Si (P6_3/mmc): finding the biaxial strain in the (0001) plane that gives the wanted density

To find the biaxial strain in the (0001) plane at which the density of Si (P6_3/mmc) comes to 2.24 g/cm³, give or take 0.01 g/cm³, I did a series of LDA runs in SIESTA 5.4.2. The only settings available for runs are 0, +1.2, +2.4 and +3.6 %.

I began with 0 % and got 2.34 g/cm³.

The result so far is too high. Since stretching a crystal usually lowers its density, I moved to +2.4 %, which gives 2.25 g/cm³.

This meets the target of 2.24 g/cm³ within the tolerance, and I stopped after two runs.